Calculations with PBE in VASP were used to find the strain along [001] under uniaxial stress that brings the maximum zone-centre phonon frequency without LO shift of Mg3ZnO4 (P4/mmm) to 639.6 cm⁻¹ within 2.0 cm⁻¹. Within this data set, the setting takes the values -3.6, -2.4, -1.2 and 0 % only.

The first run, at 0 %, gives 591.1 cm⁻¹.
An end setting was used first and its value is too low. Only one side is left to search, and -2.4 % comes next, with 621.7 cm⁻¹.
A straight line through the last two runs reaches the target at about -3.8 %. The nearest available setting is -3.6 %, which gives 639.0 cm⁻¹.
The deviation from the target of 639.6 cm⁻¹ is within the tolerance, and the search ends after three runs.